On the strain along [001] under uniaxial stress required for a given transverse strain of TiGa (P4/mmm)

Which strain along [001] under uniaxial stress brings the transverse strain of TiGa (P4/mmm) to 0.4 %, within 0.1 %? Calculations with PBE in GPAW can answer this. It should be said that the calculations are restricted to -2.4, -1.2, +1.2 and +2.4 %.

At +2.4 %, the calculation gives -0.7 %.
Because a crystal that is stretched in one direction usually shrinks across it, and the current value is too low, the appropriate next step is +1.2 %. The run there gives -0.4 %.
A straight line through the last two runs reaches the target at about -2.0 %. The nearest available setting is -2.4 %, which gave 0.9 %.
Linearly, the target would be reached at about -1.0 %. The nearest setting available is -1.2 %, and it yields 0.4 %.
The result is within the tolerance, which ends the search after four runs.